## Finding the biaxial strain in the (0001) plane at which NbSi2B (R3m) reaches a given Fermi velocity

The task is to determine at which biaxial strain in the (0001) plane the Fermi velocity of NbSi2B (R3m) comes to 4.48 ×10⁵ m/s within 0.05 ×10⁵ m/s. Each run is a PBEsol calculation in GPAW 26.7.0. Only the settings -1.5, 0, +1.5 and +3 % are open to calculation, so the search proceeds over this list alone.

The first run, at 0 %, gives 5.33 ×10⁵ m/s.

This is too high, and a single run does not tell us which way to go, so we make a second run at +1.5 %. It gives 4.99 ×10⁵ m/s.

If the last two results are joined by a straight line, the target falls at about +3.8 %. We calculate at +3 %, the available setting nearest to it, and get 4.50 ×10⁵ m/s.

That is close enough to 4.48 ×10⁵ m/s to meet the tolerance, and the search is therefore finished.